**Finding the pressure at which SiC (wurtzite) has the desired band gap**

The aim is to find the pressure at which the band gap of SiC (wurtzite) comes to 2.078 eV, within 0.007 eV. Calculations with PBEsol in ABINIT are used for this. Runs can be carried out at the following settings only: 0, 5, 10 and 20 GPa.

A first run is made at 10 GPa. It gives 2.040 eV. This is too low. One run does not show which direction to take, so a second run is made at 20 GPa. It gives 1.972 eV. A linear estimate through the two latest runs gives about 4.4 GPa. The run at the nearest setting, 5 GPa, yields 2.076 eV. The result lies within the tolerance of the target value, so the search is complete after three runs.

The runs described above are tabulated here in chronological order.

| pressure (GPa) | band gap (eV) |
|---|---|
| 10 | 2.040 |
| 20 | 1.972 |
| 5 | 2.076 |